The question was at which strain along [11-20] under uniaxial stress the band gap of Si4SnC5 (P3m1) came to 0.831 eV, within 0.010 eV. This was answered by PBE+D3(BJ) calculations in CP2K 2026.2. Runs were possible only at 0, +1.5, +3 and +4.5 %.

Run 1 was made at 0 % and gave 1.100 eV. The first run had used a setting at one end of the range, and its result was too high. Only settings on one side were left, so +3 % came next. It gave 0.944 eV.

A straight line through the last two runs reached the target at about +5.2 %. The nearest available setting was +4.5 %, which gave 0.833 eV. That met the target within the tolerance. The search was closed after three runs.